# Crystals that contain tin screened for bulk modulus

We look for a bulk modulus of 235.2 GPa, within 2.0 GPa, among 8 crystals that contain tin. Each candidate gets its own HISS calculation in the unnamed plane-wave code. The mean nearest-neighbour distance of every candidate has been calculated before. These values appear in the table.

```
candidate,structure,mean nearest-neighbour distance (Å)
SiGeSn2O8,I-4m2,1.7356
VSnO4,Cmmm,1.9262
HfSnO4,Cmmm,2.0536
V6GeSn,Pm-3,2.4259
V6SnSb,Pm-3,2.4994
NiCuPd4Sn2,Pmmm,2.6915
HfVSn2O8,Immm,1.9760
Zn2SiSnO6,R3,1.8494
```

Earlier results for crystals that contain tin show that a larger mean nearest-neighbour distance mostly goes with a lower bulk modulus. This guides the choice among these candidates.

The search begins with Zn2SiSnO6. The result is 253.4 GPa. This is too high. The next candidate should have a larger mean nearest-neighbour distance. HfSnO4, at 2.0536 Å, gives 236.2 GPa. This is within the tolerance. The search is complete.